The question was which shear strain between [11-20] and [1-100] brings the mean nearest-neighbour distance of SnSe2 (CdI2 type) to 2.692 Å, give or take 0.002 Å. I answered it with r2SCAN+D3(BJ) runs in the unnamed plane-wave code. Keep in mind that the settings are limited to 0, +1.5, +3 and +4.5 %.

The starting point was 0 %, which gave 2.712 Å. My first run was at an end of the range. The value came out too high. That leaves settings on one side only, so I moved to +1.5 %. It gives 2.701 Å. A straight line through the two latest results hits the target near +2.7 %. The nearest setting is +3 %, and there the result was 2.691 Å. This lies within the tolerance of the target. The search took three runs.